The target was a band gap of 1.50 eV, within 0.10 eV. The candidates were 12 crystals that contain arsenic. I calculated one at a time, with PBE in VASP. All crystal structures come from an earlier relaxation with r2SCAN.

The table lists the mean atomic mass of each candidate. These values were known beforehand.

| candidate | mean atomic mass (u) |
|---|---|
| In2SbAs (P3m1) | 107 |
| TaAsO5 (C2/c) | 48 |
| AlIn2As3 (I-4m2) | 80 |
| AlGaAsP (Cm) | 51 |
| In3SbAsP (Imm2) | 95 |
| B5As2P2N (R3m) | 28 |
| AlIn7AsP7 (Pm) | 70 |
| In2AsN (R3m) | 80 |
| Zn4AsPH2O10 (P1) | 29 |
| CdGeAs2 (I-42d) | 84 |
| Al2GaAs3 (Imm2) | 58 |
| AlGa4As5 (Imm2) | 68 |

For crystals that contain arsenic, earlier results show a clear trend. A higher mean atomic mass usually means a smaller band gap. So I picked candidates with that in mind.

I started with AlGa4As5, which gave 0.75 eV. That falls short. A crystal with a lower mean atomic mass should help, so I ran TaAsO5, whose mean atomic mass is 48 u. It gave 3.61 eV. The last two results, on a straight line, call for a mean atomic mass near 63 u. Among the remaining crystals, Al2GaAs3 is closest with 58 u. Its result was 1.44 eV. This one fits, so I stopped here.